### On the band gap of crystals that contain silicon and the choice of a crystal with a set value

To find which of 14 crystals that contain silicon reaches a band gap of 1.794 eV to within 0.200 eV, candidates were calculated in turn using evGW0@r2SCAN as implemented in VASP 6.6.1. The atomic positions and cell shapes had been optimized beforehand with HSE06.

The following table lists the candidates with their previously known mean atomic masses.

```json
[
  {"candidate": "TiSi3O8 (P3m1)", "mean atomic mass (u)": 22},
  {"candidate": "Ga2CdSiAs4 (I-42m)", "mean atomic mass (u)": 72},
  {"candidate": "SiGe (P6_3mc)", "mean atomic mass (u)": 50},
  {"candidate": "In2CdSiAs4 (I-42m)", "mean atomic mass (u)": 84},
  {"candidate": "SiGe5N8 (Pm)", "mean atomic mass (u)": 36},
  {"candidate": "MgGa2SiAs4 (I-42m)", "mean atomic mass (u)": 61},
  {"candidate": "MgGa2SiAs4 (I-4)", "mean atomic mass (u)": 61},
  {"candidate": "Cd4SiGeO8 (P2/m)", "mean atomic mass (u)": 48},
  {"candidate": "ZrSiGeSnO8 (I-4m2)", "mean atomic mass (u)": 37},
  {"candidate": "InCuSi2O6 (R3)", "mean atomic mass (u)": 33},
  {"candidate": "ZnSiAs2 (I-42d)", "mean atomic mass (u)": 61},
  {"candidate": "SiGe2Sn3N8 (Cm)", "mean atomic mass (u)": 46},
  {"candidate": "Si3Sn3N8 (C2)", "mean atomic mass (u)": 39},
  {"candidate": "Ti3SiO8 (P3m1)", "mean atomic mass (u)": 25}
]
```

The choice was guided by earlier results for crystals that contain silicon, in which a higher mean atomic mass usually accompanied a smaller band gap.

Starting with In2CdSiAs4, the calculation gives a band gap of 0.965 eV.

Since the value falls short of the target, the next candidate is Ga2CdSiAs4, whose mean atomic mass is lower at 72 u. Its result is 1.367 eV.

As the value is below the target, MgGa2SiAs4 (I-42m) is chosen next for its lower mean atomic mass of 61 u, and it gives 1.733 eV.

MgGa2SiAs4 (I-42m) meets the target with 1.733 eV, after three runs.